This page records a search among 11 crystals that contain boron for an effective hole mass of 0.16 mₑ (tolerance 0.02 mₑ). Calculations were done one by one with r2SCAN in the unnamed code. The band gap of each candidate is already known from earlier calculations, and I list it in the table below.

\begin{tabular}{lr}
\hline
candidate & band gap (eV) \\
\hline
GaB4As5 (Cm) & 0.8 \\
ScIn2BN4 (P3m1) & 0.9 \\
Al2GaBN4 (Pm) & 3.9 \\
BP (zinc blende) & 1.4 \\
AlGaBAs3 (P3m1) & 0.5 \\
GaAg2BTe4 (I-4) & 1.1 \\
Ba3B2As4 (P2\_12\_12\_1) & 1.8 \\
Al5BP6 (Cm) & 1.6 \\
GaCu2BSe4 (I-4) & 1.3 \\
Al2GaBSb2As2 (Cm) & 0.5 \\
AlB2SbP2 (P3m1) & 0.6 \\
\hline
\end{tabular}

In earlier results for crystals that contain boron, the effective hole mass is mostly larger when the band gap is larger. This trend guides the choice.

1. I started with GaB4As5, which gives 0.23 mₑ.
2. To bring the value down I chose AlB2SbP2, with a smaller band gap (0.6 eV). It gives 0.28 mₑ.
3. AlB2SbP2 broke the rule of thumb, moving away from the target, so band gap is only a rough guide. The search continued. Since the result is above the target, I picked AlGaBAs3, with a smaller band gap of 0.5 eV. Its result is 0.17 mₑ.

This is the crystal I was looking for, so the search ends here.